**Finding the strain along [001] under uniaxial stress that gives BaLiAgGeSe4 (I-4) a chosen volume per atom**

For BaLiAgGeSe4 (I-4), the volume per atom should reach 26.06 Å³, within 0.02 Å³. The strain along [001] under uniaxial stress needed is found with PET-MAD-S 1.6+D3(BJ) in UPET. Calculations are available only at 0, +1, +2 and +3 %.

The search starts at 0 %, which gives 25.68 Å³. So far the result is too low, and stretching a crystal usually gives it more volume. The search therefore continues with +1 %, giving 25.81 Å³. The last two runs, joined by a straight line, point to about +2.9 %. At +3 %, the nearest available setting, the value is 26.06 Å³. This meets the target of 26.06 Å³ within the tolerance after three runs.